We want to find the biaxial strain in the (100) plane at which HfNi2Si2 (I4/mmm) has a density of 8.680 g/cm³, give or take 0.010 g/cm³. To get there, we run PBEsol in VASP. Keep in mind that the choices are 0, +1, +2 and +3 %. We can't do a run at any other setting.

Starting at 0 %, we get 8.840 g/cm³.

So far the result is too high. The physics helps here: stretching a crystal usually lowers its density. Following that, we pick +2 %, which comes out at 8.683 g/cm³.

That lands inside the tolerance around the target of 8.680 g/cm³, so we stop.